Determination of the share of Ni replaced by Co at which AlNi (CsCl type) attains a target lattice parameter a

Calculations with PBE in VASP 6.6.1 were used to find the share of Ni replaced by Co that brings the lattice parameter a of AlNi (CsCl type) to 4.062 Å within 0.003 Å. The computed settings are restricted to 0, 33.3, 66.7 and 100 %.

At 33.3 %, the first calculation yields 4.073 Å.
The result lies above the target. A second run at 100 %, needed to establish the direction, gives 4.031 Å.
The target lies between the results at 33.3 % and 100 %, so the next run was made at 66.7 %, which gives 4.060 Å.
With this result inside the tolerance, the search is complete. It required three runs.

Table of all runs, in order of execution:

```
share replaced (%)  a (Å)
33.3                4.073
100                 4.031
66.7                4.060
```